**Finding the share of S replaced by O that gives W3MoS8 (Imm2) a target volume per atom**

Here the goal is a volume per atom of 17.28 Å³ for W3MoS8 (Imm2), to within 0.30 Å³, by adjusting the share of S replaced by O. I did the calculations with PBE+D3(BJ) in the unnamed code. Runs are only possible at 0, 25, 50, 75 and 100 %, so I'll stick to those.

My first run was at 100 %, which gives 11.53 Å³. A run at one limit of the range gave a value that is too low. The search can only move inward from there. Next comes 50 %, with a result of 14.70 Å³. A straight line through the last two runs reaches the target at about 9 %. The nearest setting I can use is 0 %, which gives 17.40 Å³. That falls inside the tolerance, and the search took three runs in total.